**Finding the biaxial strain in the (100) plane at which Ge (P4_32_12) reaches a target band gap**

For Ge (P4_32_12), we look for the biaxial strain in the (100) plane that brings the band gap to 0.50 eV, within 0.03 eV. The runs are done with r2SCAN in VASP 6.6.1. Runs can only be done at -1.5, 0, +1.5 and +3 %. Nothing in between is available.

We start at 0 % and obtain 0.70 eV. With the value too high and no trend from one run, the next calculation at -1.5 % gives 0.75 eV.

Moving in the opposite direction, to +3 %, gives 0.44 eV. From a linear estimate through the last two points, the target lies near +2.1 %. The closest available setting, +1.5 %, yields 0.58 eV. The search ends without a setting inside the tolerance. 0.50 eV falls between the results for +1.5 % and +3 %. Closest: +3 %, with 0.44 eV. Interpolating linearly between the two gives roughly +2.4 %.